## Band gap across crystals of space group Cm and choice of a crystal with the wanted value

The aim is to identify, among 11 crystals of space group Cm, one with a band gap of 3.917 eV (within 0.100 eV), calculating candidates one after another with mBJ in VASP 6.6.1. Before these calculations, the structures had been relaxed with PBE. For each candidate, the known mean atomic mass is given in the following table.

| candidate | mean atomic mass (u) |
|---|---|
| K2Na3Ag3Se4 | 66 |
| Sc2Al3InN6 | 31 |
| HfTi2Si3C6 | 36 |
| Mg5Cd3Se3S5 | 53 |
| Al2SbP | 52 |
| AlGaO3 | 29 |
| ScAlN2 | 25 |
| AlGa6As5P2 | 63 |
| LuScAlGaO6 | 41 |
| AlInSbP | 74 |
| ScAl4GaN6 | 26 |

Among crystals of space group Cm, a higher mean atomic mass has mostly gone with a smaller band gap in earlier results, and the choice of candidates follows this trend. To begin, Sc2Al3InN6 is taken, giving a band gap of 2.518 eV. Below target. Next is ScAlN2, chosen for its lower mean atomic mass (25 u), with the result 3.858 eV. This matches 3.917 eV within the tolerance, and the search ends with this crystal.